Which of the chlorine-doped crystals reaches the wanted change in volume per atom

This search goes through 13 chlorine-doped crystals to find a change in volume per atom of 1.6 %, within 0.2 %. One candidate is calculated at a time, using LDA in VASP.

Known values of the distance to the site's neighbours, from earlier calculations, are listed for each candidate below.

| candidate | crystal structure | defect | mean distance to neighbours (Å) |
|---|---|---|---|
| Na2SiO3 | Cmc2_1 | Cl-doped, cell of 36 atoms | 2.2636 |
| MgZnCd4Se6 | Pm | Cl-doped, cell of 24 atoms | 2.6969 |
| TaNbCN | R3m | Cl-doped, cell of 28 atoms | 2.5334 |
| ZrHfTi2O8 | Cmm2 | Cl-doped, cell of 24 atoms | 2.4450 |
| Y4P2S3 | P-6m2 | Cl-doped, cell of 27 atoms | 2.6680 |
| FeH2SO5 | C2/c | Cl-doped, cell of 36 atoms | 1.6987 |
| IrSbS | Pmn2_1 | Cl-doped, cell of 24 atoms | 2.5761 |
| Pb4Te2SeS | R3m | Cl-doped, cell of 32 atoms | 3.0806 |
| Si2N2O | Cmc2_1 | Cl-doped, cell of 30 atoms | 2.2048 |
| NbCrAlC | P6_3mc | Cl-doped, cell of 32 atoms | 2.3189 |
| TaNbC2 | P-6m2 | Cl-doped, cell of 32 atoms | 2.5106 |
| Li2Si2O5 | Ccc2 | Cl-doped, cell of 36 atoms | 2.2239 |
| Mg7ZnO8 | Cmmm | Cl-doped, cell of 32 atoms | 2.3434 |

The search relies on a trend seen in earlier results for chlorine-doped crystals. Those with a larger distance to the site's neighbours mostly have a smaller change in volume per atom.

First comes Cl-doped Mg7ZnO8, with a change in volume per atom of 6.8 %.

Since the value is too high, Cl-doped Pb4Te2SeS is chosen next for its larger distance to the site's neighbours, 3.0806 Å. It gives 0.8 %.

The result is below the target. A crystal with a smaller distance to the site's neighbours is next, Cl-doped MgZnCd4Se6 at 2.6969 Å, and it gives 1.2 %.

Too low. The search moves to a smaller distance to the site's neighbours and takes Cl-doped Y4P2S3 (2.6680 Å). Its result is −0.4 %.

The rule of thumb fails for Cl-doped Y4P2S3, whose result moved away from the target. The distance to the site's neighbours is only part of the picture. The search goes on. Since the value is too low, Cl-doped ZrHfTi2O8 is chosen next for its smaller distance to the site's neighbours, 2.4450 Å. It gives 4.6 %.

A straight line through the last two results puts the target at a distance to the site's neighbours of about 2.5788 Å. Of the remaining candidates, Cl-doped IrSbS comes nearest, with 2.5761 Å, and gives 1.5 %.

That settles it: this is the crystal that was looked for.